At which share of Se replaced by S does the band gap of TaCu3Se4 (P-43m) come to 1.56 eV, within a tolerance of 0.01 eV? Calculations with PBEsol, carried out in the unnamed plane-wave code, are used to answer this. Runs were possible at 0, 25, 50, 75 and 100 % only, and the discussion below is confined to these settings.

The first calculation, at 50 %, gives 1.64 eV. The result is too high. Since one run alone does not indicate the direction in which to proceed, a further calculation follows at 75 %, which yields 1.77 eV. From the last two runs, a linear estimate gives about 35 %. Of the available settings, 25 % lies closest, and it yields 1.58 eV. Although the change went the right way, it fell short of the target, so the setting is advanced to 0 %. The result there is 1.55 eV. As this value is within the tolerance of the target, the search is concluded, having required four runs in total. Interpolation between the calculated points indicates that exactly 1.56 eV would correspond to a setting of about 8.3 %.

For reference, the following table lists every run in the sequence in which it was performed.

| share replaced (%) | band gap (eV) |
|---|---|
| 50 | 1.64 |
| 75 | 1.77 |
| 25 | 1.58 |
| 0 | 1.55 |